Among 12 crystals that contain antimony, which one has a minimum direct gap of 0.88 eV, within 0.08 eV? We calculate the minimum direct gap one candidate at a time with PBE in CP2K 2026.2.

Here is the volume per atom for each candidate, taken from earlier calculations:

```
candidate	volume per atom (Å³)
Al4GaIn2Sb7 (Imm2)	32.0
TaSbO5 (P2/m)	14.4
Bi2Sb2Te5Se (Pm)	34.8
CuSbS2 (C2/c)	21.9
Sr2AlSbO6 (Fm-3m)	12.3
Hg3WPb3Sb2O14 (P321)	18.9
LiZn3SbO6 (R-3c)	12.3
VGaSb4O10 (Cm)	15.7
SbF3 (Fm-3m)	11.7
Al2Ga2Sb3As (P-4m2)	28.7
ScNiSb (half-Heusler)	19.2
Al2GaInSb4 (Pmm2)	31.9
```

Among earlier results for crystals that contain antimony, those with a larger volume per atom mostly have a smaller minimum direct gap, so that is what guides the choice here. Our first pick is LiZn3SbO6. It comes out at 1.15 eV. The value lies above the target. A crystal with a larger volume per atom should help, so TaSbO5 (14.4 Å³) is next, giving 0.82 eV. That matches the target of 0.88 eV, so this is the crystal the search was after.